We have 12 crystals of 5 elements. We want one whose maximum zone-centre phonon frequency without LO shift is 772 cm⁻¹, give or take 20 cm⁻¹. The maximum zone-centre phonon frequency without LO shift comes from MACE-MPA-0+D3(BJ) calculations in MACE, one crystal after another. Each candidate's mean nearest-neighbour distance has been calculated before. The values are listed below.

| candidate | structure | mean nearest-neighbour distance (Å) |
|---|---|---|
| LiScNbAlO6 | Pm | 1.89 |
| LiHfTiBiO6 | F-43m | 2.12 |
| Ba2Ca2BiPS | I4mm | 2.94 |
| Zr2Hf4SiGeO16 | P-4m2 | 1.87 |
| NaHfTiBiO6 | F-43m | 2.12 |
| Rb2Ag2SiGeO6 | C2 | 1.96 |
| SrLaNbZnO6 | F-43m | 2.16 |
| Ba6Na2TaBiO12 | R-3 | 2.27 |
| Na2GaH4ClO4 | P4/nmm | 1.40 |
| KHfTiBiO6 | F-43m | 2.13 |
| Bi2Sb2Te4SeS | Cm | 2.96 |
| LuAl2CNO | R-3m | 1.98 |

In crystals of 5 elements, mean nearest-neighbour distance and maximum zone-centre phonon frequency without LO shift mostly move in opposite directions: a larger mean nearest-neighbour distance goes with a lower maximum zone-centre phonon frequency without LO shift. Earlier results show this, and we use it here.

1. First candidate: KHfTiBiO6. Result: 847 cm⁻¹.
2. Above the target. Next candidate: SrLaNbZnO6, with a larger mean nearest-neighbour distance of 2.16 Å. Result: 837 cm⁻¹.
3. This is too high. So the next crystal should have a larger mean nearest-neighbour distance. We take Ba2Ca2BiPS, with mean nearest-neighbour distance 2.94 Å. It gives 382 cm⁻¹.
4. A straight line through the last two results reaches the target at a mean nearest-neighbour distance near 2.27 Å. The closest candidate still left is Ba6Na2TaBiO12 (2.27 Å), which gives 656 cm⁻¹.

The search ends here without a match. The results so far and the search rule place the wanted mean nearest-neighbour distance between 2.16 Å and 2.27 Å. No untried candidate falls in that range. The closest result is that of SrLaNbZnO6, at 837 cm⁻¹.